Among 11 films with (100) faces, the one with an ionisation energy of 9.62 eV, within 0.20 eV, is sought. The ionisation energy is calculated for one candidate at a time, with PBE0@PBE in GPAW 26.7.0. A separate method, PBE, was used earlier to relax the structures.

Values of band gap from earlier calculations are available for all candidates. They are shown here.

| candidate | crystal structure | film | band gap (eV) |
|---|---|---|---|
| Cs2Se3(100) | Cmc2_1 | 4.1 Å | 3.098 |
| ZrO2(100) | Pca2_1 | 10.6 Å | 6.392 |
| AlGa4P5(100) | – | 9 Å, Ga at the surface | 2.536 |
| SiGeO4(100) | Cmmm | 12.3 Å | 5.073 |
| Ga3In2P5(100) | Imm2 | 8.0 Å | 2.710 |
| CaCdF4(100) | Pmmn | 3.9 Å | 6.962 |
| HfO2(100) | P4_2/nmc | 9.0 Å | 5.474 |
| YClO(100) | P4/nmm | 3.9 Å | 7.280 |
| YTeF(100) | P4/nmm | 6.1 Å | 2.759 |
| AlIn2As3(100) | I-4m2 | 4.3 Å | 2.898 |
| NaBiSeS(100) | Pmn2_1 | 8.4 Å | 1.940 |

The choice is guided by earlier results for films with (100) faces. In these, a larger band gap mostly went with a higher ionisation energy. First, AlGa4P5(100) is calculated. The result is 5.35 eV. This is too low. So a crystal with a larger band gap is taken next: CaCdF4(100), with 6.962 eV. It gives 9.58 eV. With this crystal, the search is complete after two runs.